Which of the 13 crystals of space group P3m1 has a maximum atomic spin moment of 4.3 μB, to within 0.1 μB? Calculations with PBEsol in VASP 6.6.1 answer this, taking one candidate at a time. For each candidate, the volume per atom is available from earlier calculations. The values are these:

| candidate | volume per atom (Å³) |
|---|---|
| MnCrTeS | 17.1 |
| In3Co3Ni2Pd4 | 14.2 |
| Ti3Ta3C4 | 12.5 |
| Co5Pt3SiGe3 | 12.7 |
| ZrTiTa2Co8 | 12.3 |
| MnCrBiP | 16.6 |
| Co2NiAg | 12.1 |
| Mg3Co5O8 | 11.4 |
| Mn2TeS | 25.1 |
| MnCrSbP | 15.6 |
| Al2Co5Cu | 11.3 |
| FeNi2Ir3Si3 | 13.5 |
| MnCrAsP | 13.7 |

The choice is guided by earlier results for crystals of space group P3m1, in which a larger volume per atom was mostly accompanied by a larger maximum atomic spin moment.

1. Run 1: MnCrSbP, 2.4 μB.
2. The result falls short of the target. The next candidate has a larger volume per atom: MnCrTeS (17.1 Å³), giving 3.5 μB.
3. Too low. Next: Mn2TeS, with a larger volume per atom (25.1 Å³). Result: 4.3 μB.

With this result the crystal matches the target of 4.3 μB within the tolerance, and the search stops.